### Matching a wanted maximum zone-centre phonon frequency without LO shift among crystals that contain titanium

We look among 8 crystals that contain titanium for a maximum zone-centre phonon frequency without LO shift of 810.93 cm⁻¹, within 20.00 cm⁻¹. The maximum zone-centre phonon frequency without LO shift is computed for a single candidate at a time, using PBE in VASP 6.6.1.

Earlier calculations supply one number per candidate: its volume per atom. The table gives these numbers.

```
candidate,structure,volume per atom (Å³)
Ti2Co,antifluorite,16.188
Mg2HfTiO6,Pmm2,13.578
Zr2HfTiS8,P-42m,20.165
Mg2HfTiO6,Fm-3m,12.364
TiO,rock salt,9.836
HfTiO4,Cmmm,11.678
LuTiSi,P4/nmm,19.555
TiAu,CsCl type,17.531
```

For crystals that contain titanium, earlier results point one way. When the volume per atom is larger, the maximum zone-centre phonon frequency without LO shift is mostly lower. That helps decide which candidate to try.

For Zr2HfTiS8, the first candidate, the maximum zone-centre phonon frequency without LO shift is 372.31 cm⁻¹. To bring the value up, we need a smaller volume per atom. Mg2HfTiO6 (Pmm2) has 13.578 Å³ and gives 818.32 cm⁻¹. So the search has found its crystal. It took two runs.